The task is to find the pressure that brings the change in volume per atom of Zn4TeS3 (Cm) to -4.090 %, within 0.500 %, with PBE calculations in VASP 6.6.1. No settings other than 2, 4, 6 and 8 GPa were accessible to the calculations.

A first calculation at 8 GPa gives -10.093 %.

The value from the first run, made at an extreme setting, lies below the target. With the search thus confined to one side, 6 GPa follows and gives -8.037 %.

Drawn through the last two runs, a straight line meets the target at about 2.2 GPa. The next run is at 2 GPa, the nearest setting, and gives -3.075 %.

Since the target falls between the results at 2 GPa and 6 GPa, the next run is at 4 GPa, which gives -5.723 %.

The search ends without a match. The settings 2 GPa and 4 GPa are neighbours whose results bracket the target of -4.090 %, though both miss the tolerance. The closest result is that of 2 GPa, at -3.075 %, and a linear estimate puts the target at about 2.8 GPa.